### Al2GaB3N6 (Cm): finding the strain along [100] under uniaxial stress that gives a chosen density

Which strain along [100] under uniaxial stress puts the density of Al2GaB3N6 (Cm) at 3.98 g/cm³, within 0.01 g/cm³? Calculations with PBEsol in VASP settle it. Runs are only available at -3, -1.5, 0, +1.5 and +3 %.

Starting at 0 %: 4.04 g/cm³. The value is too high, and since stretching a crystal usually lowers its density, the next run uses +3 %. It gives 3.98 g/cm³. That meets the target of 3.98 g/cm³ within the tolerance, so no further runs are needed.